**A crystal with a target mean nearest-neighbour distance among crystals that contain selenium**

The question is which of 13 crystals that contain selenium has a mean nearest-neighbour distance of 2.4727 Å, within 0.0200 Å. The mean nearest-neighbour distance is calculated with PET-OMat-S in UPET 0.3.1, one candidate at a time. The candidates and their known mean atomic masses are as follows.

```
candidate,structure,mean atomic mass (u)
In2CuAgSe4,I-42m,90
MnCuAgSnSe4,I-4,83
MgZn3SeS3,Pm,49
Zn6Te2Se3S,P3m1,76
MgHg4SeS4,R3m,103
SnPb2Te2Se,P-3m1,145
CuSe2,Pa-3,74
GaCuHg2Se3S,Cm,100
Cu2GePbSe4,I-4,90
Ge3Sn2Te4Se,Cm,104
FeHSe2,Cmcm,54
ZrZnCu2Se4,I-42m,75
NbBiSe4,Cmmm,103
```

Earlier results for crystals that contain selenium point to a rule that holds for most of them: a higher mean atomic mass goes with a larger mean nearest-neighbour distance. The candidates were picked on that basis.

For MnCuAgSnSe4, the first candidate, the result is 2.4954 Å.

Above the target. Zn6Te2Se3S has a lower mean atomic mass, 76 u, and gives 2.4860 Å.

This is the crystal I was looking for, so the search ends here.